Hf2TiNbN4 (Pmn2_1): the biaxial strain in the (001) plane that gives a chosen in-plane stress

Calculations with PBE in VASP are used to find the biaxial strain in the (001) plane that brings the in-plane stress of Hf2TiNbN4 (Pmn2_1) to 5.986 GPa, within 1.000 GPa. Calculations can be done at -2, -1, +1 and +2 % and at no other setting.

Starting at -1 %, the result is -6.228 GPa. It is known that more stretching needs more tensile stress. With the current value too low, the search continues at +2 %, which yields 11.039 GPa. A straight line through the two latest results crosses the target near +1.1 %. The closest available setting is +1 %, and it yields 5.767 GPa. With this value the target of 5.986 GPa is met, and no further run is needed.